The aim here is to find the strain along [001] under uniaxial stress at which Ti3NbSi2Ge2 (Pmmm) has a transverse strain of 0.80 %, within 0.09 %, using LDA calculations in VASP. The permitted settings are fixed at -2, -1, +1 and +2 %, and no other values can be requested.

The search begins with a run at +2 %. The result is -0.87 %. Because a crystal that is stretched in one direction usually shrinks across it and the current value is too low, the workflow selects -1 % as the next setting. It returns 0.42 %. Drawing a straight line through the two most recent points suggests about -1.9 %. The closest setting that can be used is -2 %, yielding 0.86 %. That is within the tolerance of the target value, and no further runs are needed.